This page records a search among 16 crystals that contain scandium for a formation energy of -1.20 eV/atom (tolerance 0.10 eV/atom). Each candidate was calculated individually with PBEsol as implemented in VASP 6.6.1. The following table lists the volume per atom of each candidate, taken from earlier calculations.

| candidate | structure | volume per atom (Å³) |
|---|---|---|
| ScCdCuO3 | P3m1 | 11.557 |
| YSc4GaN6 | P4mm | 11.593 |
| Sc3Te3N | P-62m | 23.613 |
| ScTaO4 | P-4m2 | 10.423 |
| Sc3GaH12 | R-3m | 15.847 |
| ScTaSiGe | Pmc2_1 | 16.419 |
| SrCaScTcO6 | F-43m | 12.365 |
| LaScIn2O6 | P-6m2 | 14.599 |
| ScZrBC2 | Cmcm | 11.597 |
| Na3ScF6 | P2_1/c | 13.110 |
| Sc4Cu3Ag | Im-3m | 17.352 |
| ScHfV2W2 | Imm2 | 16.851 |
| YScAlN3 | Cmmm | 11.625 |
| ScZr2HfN | Cmc2_1 | 18.415 |
| Sc4ZnAs4S | R3m | 26.001 |
| CsLuScAsC | P4mm | 30.212 |

The selection is guided by earlier results for crystals that contain scandium: in these, a larger volume per atom mostly goes with a higher formation energy.

Starting with Sc4ZnAs4S, the result is -0.78 eV/atom. The value lies above the target. Sc3Te3N, whose volume per atom is smaller at 23.613 Å³, is therefore calculated next and gives -1.23 eV/atom. The result falls within the tolerance, so this crystal is the one that was looked for, and the search ends after two runs.